In this exercise, we look for the biaxial strain in the (0001) plane at which In4SbAs2P (R3m) has a density of 5.356 g/cm³, to within 0.008 g/cm³. The calculations use PET-OMat-S in UPET. The settings you can choose from are -2.25, -1.5, -0.75 and 0 %, and nothing in between can be run.

Starting at -1.5 %, we obtain 5.296 g/cm³. We move to -2.25 %, since the value so far is too low and stretching a crystal usually lowers its density. This run gives 5.353 g/cm³. That meets the target of 5.356 g/cm³ within the tolerance, and the search ends.